Searching films with (001) faces that contain antimony for a crystal with the wanted density of states near the Fermi level

You want to know which of 11 films with (001) faces that contain antimony comes to a density of states near the Fermi level of 0.391 states/eV per atom, give or take 0.010 states/eV per atom. I work through them one at a time with PBE in VASP 6.6.1. Here is the mean nearest-neighbour distance for each candidate, as known from earlier calculations.

| candidate | crystal structure | film | mean nearest-neighbour distance (Å) |
|---|---|---|---|
| Cu4SbAs(001) | – | 12 Å, As at the surface | 2.562 |
| LuScSb2(001) | – | 12 Å, Lu at the surface | 2.951 |
| AuSb2(001) | Pa-3 | 10.2 Å | 2.747 |
| AlSb2As3(001) | – | 8 Å, Sb at the surface | 2.608 |
| YScSb2(001) | – | 12 Å, Y at the surface | 2.956 |
| ScSb(001) | rock salt | 14.7 Å | 2.904 |
| Cu2Sb(001) | P4/nmm | 12.3 Å | 2.615 |
| YSb(001) | rock salt | 15.5 Å | 3.061 |
| PdBiSb(001) | P-1 | 19.0 Å | 2.790 |
| GdScSb2(001) | – | 12 Å, Gd at the surface | 2.955 |
| Ni3Sn2Sb2(001) | C2/m | 10.4 Å | 2.557 |

I let earlier results for films with (001) faces that contain antimony guide the choice. In those, the density of states near the Fermi level is mostly lower where the mean nearest-neighbour distance is larger.

1. I start with YScSb2(001), which gives 0.203 states/eV per atom.
2. That is too low, so I take a crystal with a smaller mean nearest-neighbour distance next: AuSb2(001), whose mean nearest-neighbour distance is 2.747 Å. It gives 0.391 states/eV per atom.

This meets the target 0.391 states/eV per atom within the tolerance, and the search ends with this crystal.